KNbCu2Se4 (Ama2): tuning the band gap through the pressure

The target is a band gap of 1.520 eV for KNbCu2Se4 (Ama2), with a tolerance of 0.010 eV. The setting to be varied is the pressure. All runs use SCAN in VASP 6.6.1. The structures used here come from an earlier relaxation with PBE. Calculations are available only at the following settings: 0, 1, 2 and 4 GPa.

A first calculation at 0 GPa yields 1.626 eV. The value from the first run is too high. That run used the outermost setting, so nothing lies further in that direction. We therefore turn to 2 GPa, and obtain 1.553 eV. The step was in the right direction but too small. The next setting is 4 GPa. There the value is 1.484 eV. The target of 1.520 eV falls between the results of 2 GPa and 4 GPa, which are adjacent settings. Both miss the tolerance. We therefore report 2 GPa as the closest, with 1.553 eV. A linear estimate gives about 3.0 GPa for the target.